### Screening crystals of space group Cm for a wanted value of the volume per atom

Which of 13 crystals of space group Cm has a volume per atom of 31.028 Å³, within 0.800 Å³? The volume per atom is calculated for one candidate at a time with r2SCAN in VASP.

As a guide, the mean atomic mass of each candidate, already known, is listed in the following table.

```
candidate      mean atomic mass (u)
Zr7HfC5N3                     57.45
ZrSn2Pb3O9                    72.95
Ag2HgSiTeSe2O                 93.24
MgVPO6                        22.47
Si5Ge3SnC3                    42.75
TaNb2P2C                      73.45
Hg2TeS                       140.21
Ta3NbN4O4                     62.98
WMo3N2                        83.28
Ga2B3N5                       24.19
Zr2HfNbO8                     48.49
Cd6Te4SeS                    107.99
Al6NiPt3Ru2                   84.00
```

Earlier results for crystals of space group Cm show that those with a higher mean atomic mass mostly have a larger volume per atom. This guides the choice of the next candidate.

Starting with TaNb2P2C, the calculated volume per atom is 14.717 Å³. The value is too low, so the search turns to a higher mean atomic mass: Hg2TeS, at 140.21 u, gives 30.610 Å³. This crystal is the one that was looked for, so the search ends here.